**Biaxial strain in the (0001) plane as a means of setting the density of states near the Fermi level of Nb4CN3 (P3m1)**

Using VASP and PBE, a series of runs was performed on Nb4CN3 (P3m1) to locate the biaxial strain in the (0001) plane at which its density of states near the Fermi level equals 0.39 states/eV per atom within 0.01 states/eV per atom. Runs can be carried out at -2.25, -1.5, -0.75 and 0 % and at no other settings.

At 0 %, the initial calculation yields 0.42 states/eV per atom. With the first run at the outermost setting and its value too high, only settings on the opposite side are left to consider. The next run, at -1.5 %, gives 0.36 states/eV per atom.

From a linear estimate based on the last two runs, about -0.75 % is expected to give the target. The calculation is therefore run at -0.75 % and returns 0.39 states/eV per atom. The result is within the tolerance, so no further runs are needed. The search required three runs in total.

The table below lists each run described above, in the sequence in which it was performed.

```
strain (%),DOS within 0.2 eV of the Fermi level (states/eV per atom)
0,0.42
-1.5,0.36
-0.75,0.39
```